We require a crystal, from 9 crystals that contain oxygen, whose minimum direct gap is 0.648 eV (tolerance 0.100 eV). Each candidate is calculated in turn with VASP at the PBEsol level. Previous calculations provide the formation energy for each candidate, as follows.

| candidate | structure | formation energy (eV/atom) |
|---|---|---|
| NaLaZr2O6 | I-42m | -3.26 |
| Ba3TiAl2O8 | Cm | -2.92 |
| Sr2Ga2HgO6 | R-3m | -1.75 |
| ZrSi2GeO8 | C2/m | -2.59 |
| NiCO3 | R-3c | -1.17 |
| K2Si2O5 | I4_1/a | -2.60 |
| SrPbO2 | Pma2 | -1.97 |
| BiVO4 | P4/nbm | -2.00 |
| MgO | zinc blende | -2.67 |

Earlier results for crystals that contain oxygen show that those with a higher formation energy mostly have a smaller minimum direct gap. This guides the choice of candidates.

We began with NaLaZr2O6, which gives 3.780 eV.

Since the value is too high, the search moves to a higher formation energy and takes Sr2Ga2HgO6 (-1.75 eV/atom), which yields 0.596 eV.

That identifies the crystal sought. The search is complete after two runs.